The task is to find a crystal among 13 crystals of space group R-3m whose volume per atom is 15.229 Å³. A deviation of 0.800 Å³ is allowed. We calculate one candidate after another with r2SCAN in the unnamed plane-wave code.

The table below lists the candidates with their known mean atomic mass.

| candidate | mean atomic mass (u) |
|---|---|
| Al4C3 | 20.57 |
| LaHfN2 | 86.35 |
| Zr2AlRh4As | 87.00 |
| Si3Ge3N8 | 29.59 |
| ZrTaC2 | 74.05 |
| YScIn2N4 | 52.44 |
| Al2In2CoAu | 89.92 |
| Sc | 44.96 |
| V2CN | 31.98 |
| Cs4GeSnI12 | 124.77 |
| RuW | 142.45 |
| Ta2VB6 | 53.08 |
| Pb4TeS3 | 131.57 |

Among crystals of space group R-3m, a higher mean atomic mass mostly goes with a larger volume per atom. This is known from earlier results. It guides the choice of candidates.

The first calculation is for LaHfN2. It gives 14.308 Å³. This is too low. So we pick a crystal with a higher mean atomic mass: Al2In2CoAu, with 89.92 u. It gives 19.348 Å³. We are above the target. Next is Zr2AlRh4As, with a lower mean atomic mass of 87.00 u. Its result is 15.840 Å³. This crystal meets the tolerance. The search ends after three runs.